**Matching a target ionisation energy among films that contain cadmium**

Calculations with AM05 in SIESTA 5.4.2 were made for one candidate after another, to find among 9 films that contain cadmium one with an ionisation energy of 5.84 eV within 0.08 eV. The crystal structures had been relaxed beforehand with PBEsol.

The following table gives the band gap of the candidates, as found in earlier calculations.

| candidate | crystal structure | film | band gap (eV) |
|---|---|---|---|
| CdHg2Te3(010) | Imm2 | 6.9 Å | 1.39 |
| Cd3Te2Se(100) | I-4m2 | 9.0 Å | 1.53 |
| Cd2Hg2Te3Se(11-20) | P3m1 | 6.8 Å | 1.65 |
| CdSiCS(11-20) | P3m1 | 6.7 Å | 0.96 |
| CdSnO3(11-20) | R-3 | 5.5 Å | 1.41 |
| ZnCdSe2(11-20) | R3m | 4.1 Å | 2.49 |
| SrCaCd4Sb4(010) | C2/m | 9.4 Å | 0.87 |
| Zn2CdSeS2(100) | Imm2 | 7.9 Å | 2.19 |
| CdAs2O6(11-20) | P-31m | 9.8 Å | 1.44 |

For films that contain cadmium, earlier results showed that the ionisation energy was mostly higher where the band gap was larger. The search made use of this. Calculation began with CdSiCS(11-20), whose ionisation energy came out at 4.59 eV. This was too low, so a crystal with a larger band gap came next: Cd3Te2Se(100), with 1.53 eV. It gave 5.24 eV. A linear estimate through the last two results suggested a band gap near 2.06 eV. The nearest remaining candidate, Zn2CdSeS2(100) at 2.19 eV, yielded 5.86 eV. The result matched the target of 5.84 eV within the tolerance, so this crystal was the one sought.